### Screening crystals of space group P3m1 that contain carbon by shear modulus

Using PET-OMat-S in UPET 0.3.1, I calculated the shear modulus for one candidate at a time, to find which of 11 crystals of space group P3m1 that contain carbon reaches 119.96 GPa within 3.00 GPa. As a starting point, here are the formation energies of the candidates from earlier calculations.

| candidate | formation energy (eV/atom) |
|---|---|
| Hf8Al2C3N3 | -1.1938 |
| ZrHfCN | -1.2714 |
| Ti2Mo2CN3 | -0.7950 |
| Hf5NbCN5 | -1.5564 |
| TaGeC2 | 0.2262 |
| TaVC2 | -0.0413 |
| ZrNb2CN2 | -1.0337 |
| TaVC | -0.5222 |
| NbWC | -0.2960 |
| ZrHf2B2C | -0.5966 |
| ZrCr3CN3 | -0.4403 |

In earlier results for crystals of space group P3m1 that contain carbon, the formation energies and shear moduli mostly move in opposite directions, a higher formation energy going with a lower shear modulus. I used this when choosing among the candidates.

I began with TaVC2, whose shear modulus came out as 59.17 GPa. Since this falls short of the target, I turned to a crystal with a lower formation energy, namely Ti2Mo2CN3 (-0.7950 eV/atom), and obtained 170.65 GPa. The last two results, taken on a straight line, point to a formation energy of about -0.4523 eV/atom. With -0.4403 eV/atom, ZrCr3CN3 comes nearest of the remaining candidates, and its result was 151.53 GPa. The result being too high, the next candidate was NbWC, which has a higher formation energy (-0.2960 eV/atom). It gave 120.69 GPa. This is the crystal sought. The search took four runs in total.